Finding the biaxial strain in the (001) plane that gives LaNbO4 (I4_1/a) the wanted volume per atom

Let's find which biaxial strain in the (001) plane brings the volume per atom of LaNbO4 (I4_1/a) to 14.599 Å³, within 0.010 Å³. The calculations use PBE in the unnamed code. Runs exist for 0, +0.5, +1 and +1.5 %. Those are the only settings we can pick from.

Starting at 0 %, the result is 14.435 Å³.

The value so far is too low. We know that stretching a crystal usually gives it more volume, so the next setting should lie on the side that corrects this. That points to +1 %, which gives 14.595 Å³. So the result falls within the tolerance, and the search is finished after two runs.